At which strain along [100] under uniaxial stress does the density of Ti2Pt2SiGe (P-4m2) reach 9.57 g/cm³, within 0.01 g/cm³? We answer this with r2SCAN calculations in the unnamed code. In this exercise, calculations are limited to -3.6, -2.4, -1.2 and 0 %.

Starting at 0 %, we obtain 9.45 g/cm³. At this point the result is too low, and stretching a crystal usually lowers its density. The search therefore continues with -2.4 %, which yields 9.54 g/cm³.

A straight line through the last two runs reaches the target at about -3.2 %. The nearest available setting is -3.6 %, which gives 9.57 g/cm³. The result is within the tolerance, and the search is finished after three runs.